## Using biaxial strain in the (111) plane to adjust the in-plane stress of AlRu (CsCl type)

The goal is an in-plane stress of 6.004 GPa for AlRu (CsCl type), with a tolerance of 0.700 GPa. We vary the biaxial strain in the (111) plane and calculate each case with PBEsol in VASP. The available settings are limited to -1.5, -0.75, +0.75 and +1.5 %. Other settings cannot be computed.

A first calculation at -1.5 % gives -7.046 GPa. Here the result is too low. Since more stretching needs more tensile stress, we can tell where to look rather than guess. The next run uses +0.75 %, and it yields 3.285 GPa. A linear estimate from the last two runs puts the target at about +1.34 %. The closest setting we can use is +1.5 %, and it gives 6.404 GPa. This meets the target of 6.004 GPa within the tolerance. The search took three runs.

The following table sums up the runs. They are listed in the same order as they were performed.

| strain (%) | in-plane stress (GPa) |
|---|---|
| -1.5 | -7.046 |
| 0.75 | 3.285 |
| 1.5 | 6.404 |